# Finding the share of B replaced by C that gives LuYIr6B4 (P6/mmm) the wanted lattice parameter c

We're searching for the share of B replaced by C that gives LuYIr6B4 (P6/mmm) a lattice parameter c of 6.2564 Å, plus or minus 0.0040 Å, by running PBE in GPAW at several settings. We can only run the calculation at a fixed set of settings, namely 0, 25, 50, 75 and 100 %.

Our first setting is 25 %, and it gives 6.3421 Å. We're above the target, and from one run we can't see which way to go. The next run, at 75 %, gives 6.3051 Å.

That went the right way without reaching the target. Going further, to 100 %, gives 6.2540 Å. That is within the tolerance, so the search ends here, after three runs.